To identify which of 10 crystals of space group Im-3m that contain cobalt reaches a transverse speed of sound of 3.11 km/s, within 0.05 km/s, the candidates are calculated in turn with PET-OMat-S in UPET. The mean nearest-neighbour distance of each candidate is known from earlier calculations and is listed below.

```
candidate	mean nearest-neighbour distance (Å)
Ti4Fe3Co	2.56
Hf3VCo4	2.69
CoW7	2.73
Al4CoNi3	2.49
Ti4FeCo3	2.57
HfV3Co4	2.57
Ti4Co3Ni	2.58
AlGa3Co4	2.49
Al3GaCo4	2.48
Al4Co3Rh	2.51
```

The choice is guided by earlier results for crystals of space group Im-3m that contain cobalt, in which those with a larger mean nearest-neighbour distance mostly have a lower transverse speed of sound.

1. For CoW7, taken first, the transverse speed of sound is found to be 2.61 km/s.
2. The result falls short of the target, and a candidate with a smaller mean nearest-neighbour distance is therefore chosen, namely Hf3VCo4 (2.69 Å). It yields 2.32 km/s.
3. For Hf3VCo4, the value departs from the target against expectation. Evidently more than the mean nearest-neighbour distance matters, and further candidates are calculated. As the value is too low, Ti4Fe3Co is calculated next, its mean nearest-neighbour distance being smaller at 2.56 Å. The result is 3.42 km/s.
4. Linear estimation from the last two results gives a mean nearest-neighbour distance of about 2.60 Å. The nearest remaining candidate, Ti4Co3Ni (2.58 Å), is calculated and gives 2.40 km/s.
5. As the value is too low, Ti4FeCo3 is calculated next, its mean nearest-neighbour distance being smaller at 2.57 Å. The result is 3.12 km/s.

The crystal sought is thus found after five runs.